Goal: find the biaxial strain in the (001) plane that brings the maximum zone-centre phonon frequency without LO shift of CoSbS (P2_13) to 364 cm⁻¹, give or take 1 cm⁻¹. Method: PBEsol, code: VASP 6.6.1. Calculations can be done at -2.4, -1.6, -0.8 and 0 %, and at no other setting.

The first run, at 0 %, gives 350 cm⁻¹.

The first run sat at one end of the available range and came out too low, so only settings on one side remain. The next run uses -1.6 % and gives 364 cm⁻¹. That is close enough to 364 cm⁻¹ to count, so the search ends after two runs.